For Zr2Hf2SeS7 (Cm), the pressure is sought at which the lattice parameter a amounts to 12.0275 Å, with a tolerance of 0.0300 Å. Calculations with PBEsol in Quantum ESPRESSO serve to find it. The settings open to calculation are restricted to 0, 2, 4 and 8 GPa.

The first run, at 0 GPa, gives 12.5515 Å. The value obtained so far is too high. Since pressure usually shortens the lattice parameters, the next run is made at 4 GPa, which gives 12.2424 Å. A linear estimate from the last two runs places the target at about 6.8 GPa. The run is therefore made at 8 GPa, the nearest available setting, and yields 12.0123 Å. This value lies within the tolerance of the target, so the search is concluded after three runs.